# Finding a crystal with a set formation energy among crystals that contain indium

This section searches 11 crystals that contain indium for a formation energy of −0.22 eV/atom, within 0.02 eV/atom. Each candidate is calculated in turn with PET-OMAD-S in UPET.

Earlier calculations give the volume per atom for every candidate. They are listed below.

| candidate | volume per atom (Å³) |
|---|---|
| AlInSe3 (P6_3/mmc) | 24.007 |
| Ga4InBN6 (Cm) | 11.057 |
| AlGaIn3N5 (Cm) | 13.511 |
| YAlInP3 (I4mm) | 19.729 |
| In3Sb2P (I-4m2) | 31.273 |
| In5Sb2P3 (R3m) | 28.829 |
| In5SbAsP3 (R3m) | 27.632 |
| Al3Ga2InSb6 (P1) | 29.723 |
| Ga2InBP4 (Pm) | 18.900 |
| InCdGe (half-Heusler) | 24.564 |
| AlIn2As3 (P3m1) | 26.390 |

The choice of candidates is guided by earlier results. For crystals that contain indium, those with a larger volume per atom mostly have a higher formation energy.

In3Sb2P is calculated first. It gives −0.08 eV/atom. The value is above the target. The next candidate should have a smaller volume per atom. AlIn2As3 has 26.390 Å³, and it gives −0.25 eV/atom. A linear estimate gives about 27.252 Å³ for the volume per atom. Among the remaining crystals, In5SbAsP3 at 27.632 Å³ is nearest. It gives −0.15 eV/atom. This search found no crystal that meets the target of −0.22 eV/atom. After three runs, the expected volume per atom lies between 26.390 Å³ and 27.632 Å³. None of the candidates not yet tried has a value there. The closest result came from AlIn2As3, at −0.25 eV/atom.